### Worked example: a target mean nearest-neighbour distance among crystals of space group P4/mmm

Exercise: which of 11 crystals of space group P4/mmm has a mean nearest-neighbour distance of 2.6315 Å, within 0.0300 Å? The mean nearest-neighbour distance is calculated with SevenNet-l3i5 in SevenNet, one candidate at a time.

Known beforehand is the mean atomic mass of every candidate:

| candidate | mean atomic mass (u) |
|---|---|
| Pt2SeS | 125.30 |
| Rb2Hf2O5 | 67.55 |
| SrCaCu2Se4 | 71.33 |
| Sr2RuBiO6 | 58.13 |
| CuPd2Sn | 98.77 |
| Hg4Te2SeS | 146.07 |
| CsKSn2I6 | 117.08 |
| Sr2ZrNbO6 | 45.54 |
| SrZr2PbO6 | 57.33 |
| BaSrIr2O6 | 70.54 |
| BaSrTi2S6 | 51.30 |

For crystals of space group P4/mmm, earlier results show that those with a higher mean atomic mass mostly have a larger mean nearest-neighbour distance, so the choice follows mean atomic mass. We start with SrZr2PbO6: 2.2714 Å. Since the value is too low, CuPd2Sn follows, its mean atomic mass being higher at 98.77 u. It yields 2.7929 Å. The result is above the target, so we move to a lower mean atomic mass and take SrCaCu2Se4, at 71.33 u. Result: 2.6331 Å. The search ends here: this crystal is the one sought, after three runs.